### Tuning the minimum direct gap of ScInS2 (P6_3/mmc) by biaxial strain in the (10-10) plane

Target: a minimum direct gap of 2.150 eV for ScInS2 (P6_3/mmc), within 0.010 eV. I vary the biaxial strain in the (10-10) plane and calculate with DD-r2SCANH+SOC, using the unnamed plane-wave code. Before computing the values, I relaxed the structures with HSE06. My choice is limited to -1, -0.5, 0, +0.5 and +1 %.

First run, at 0 %: 2.315 eV. Too high. One run does not show which way to go, so I try +1 %. It gives 2.391 eV. Further from the target than before. I switch sides and run −0.5 %, which gives 2.233 eV. A linear estimate gives about −1.29 %. I take −1 %, the nearest setting, and get 2.147 eV. That is within the tolerance, so I stop here.